Search over biaxial strain in the (001) plane for a target strain normal to the plane of SiSn (rock salt)

We search for the biaxial strain in the (001) plane that brings the strain normal to the plane of SiSn (rock salt) to −0.074 % ± 0.020 %, using PBE in VASP 6.6.1. Only -1.5, -0.75, +0.75 and +1.5 % can be used as settings for the runs.

At −1.5 %, the first calculation yields 0.182 %. The current value is too high. It is known that a crystal that is stretched in a plane usually gets thinner across it. Accordingly, −0.75 % comes next and yields 0.047 %. The change was in the right direction but too small, so the next run is at +1.5 %. It gives −0.151 %. A straight line through the last two runs reaches the target at about +0.63 %. The nearest available setting is +0.75 %, which gives −0.070 %. This meets the target within the tolerance, which ends the search.